At which share of Sn replaced by Ge does the band gap of Sn3N4 (P6_3/m) come to 1.57 eV, within 0.09 eV? I answered this with calculations using LDA in VASP 6.6.1. Before these calculations, I relaxed all structures with PBEsol. Only 16.7, 66.7, 83.3 and 100 % can be used as settings.

I started at 66.7 %, which gives 1.16 eV. The value is too low. Since one run alone does not indicate the direction, I tried 16.7 % next and obtained 0.27 eV. A linear estimate from the last two points gives about 90 %, so I chose the nearest available setting, 83.3 %. This yields 1.56 eV. The value is within the tolerance, so the search was complete after three runs.